Which of 12 crystals of the CsCl type has a shear modulus of 69 GPa, within 3 GPa? The shear modulus is calculated for one candidate at a time with PET-OMat-S in UPET. Each candidate's mean nearest-neighbour distance is known from earlier calculations. The values are:

```
candidate  mean nearest-neighbour distance (Å)
AlRu                                    2.6025
VMn                                     2.4878
CuRu                                    2.5558
ScAg                                    2.9767
ErZn                                    3.0619
VFe                                     2.4921
InRu                                    2.8016
FeCo                                    2.4614
MgAg                                    2.8872
TiRu                                    2.6680
LaCd                                    3.4100
TiFe                                    2.5580
```

Among crystals of the CsCl type, a larger mean nearest-neighbour distance mostly goes with a lower shear modulus, as earlier results show. We use this to choose among the candidates. Candidate 1 is FeCo, with a calculated shear modulus of 79 GPa. Too high. Following the rule of thumb, we pick CuRu, with a larger mean nearest-neighbour distance of 2.5558 Å. The result is 68 GPa. This crystal meets the target of 69 GPa within the tolerance. The search ends here, after two runs.